Finding the strain along [110] under uniaxial stress that gives PbCl2 (fluorite) a target volume per atom

For PbCl2 (fluorite), the strain along [110] under uniaxial stress is varied until the volume per atom reaches 27.557 Å³ within 0.020 Å³. All runs use PBEsol in VASP. The workflow accepts -3, -1.5, 0, +1.5 and +3 % as settings and no others.

The initial run is made at 0 % and gives 27.641 Å³. −3 % is chosen next because the value is too high and stretching a crystal usually gives it more volume. The calculation returns 27.477 Å³.

The last two runs define a straight line that meets the target at about −1.5 %. The nearest possible setting, −1.5 %, yields 27.557 Å³. The target of 27.557 Å³ is met within the tolerance after three runs.